Finding a target density within crystals of space group P2_1/m

The task is to find, among 12 crystals of space group P2_1/m, a crystal whose density is 4.138 g/cm³, within 0.200 g/cm³. Each candidate is calculated in turn with rev-vdW-DF2 as implemented in VASP. The following table gives the mean atomic mass, which is known for all candidates.

| candidate | mean atomic mass (u) |
|---|---|
| HfPtSe4 | 114.91 |
| Ge2TeSe | 87.96 |
| Ge3SO6 | 34.59 |
| Hg2SeS | 128.05 |
| PtSnSe2S2 | 89.31 |
| Tl4O3 | 123.65 |
| Sn3SO6 | 48.42 |
| ReWSe4 | 114.32 |
| TiTeSe | 84.81 |
| ReWTe4 | 146.74 |
| ReWS4 | 83.05 |
| Sn3S2 | 84.05 |

In crystals of space group P2_1/m, as earlier results show, those with a higher mean atomic mass mostly also have a higher density. The search is directed accordingly. We start with ReWS4, which gives 7.531 g/cm³. This is too high, so a crystal with a lower mean atomic mass comes next: Ge3SO6, whose mean atomic mass is 34.59 u. It gives 4.101 g/cm³. This crystal matches the target of 4.138 g/cm³ within the tolerance and is the one that was looked for.